### Dependence of the density of Sr2TaGaO6 (Fm-3m) on biaxial strain in the (110) plane

Aim: to find the biaxial strain in the (110) plane at which the density of Sr2TaGaO6 (Fm-3m) reaches 7.070 g/cm³, within 0.010 g/cm³. Method: PBEsol calculations in VASP 6.6.1. The protocol allows calculations at 0, +1, +2 and +3 % and at no intermediate or further settings.

An initial run at +3 % returns 6.796 g/cm³. The current result is too low. It is known that stretching a crystal usually lowers its density, so the search moves to +1 %, where the value is 6.975 g/cm³. A straight line through the last two runs reaches the target at about -0.1 %. The nearest available setting is 0 %, which gives 7.065 g/cm³. The value is within the tolerance, which ends the search after three runs.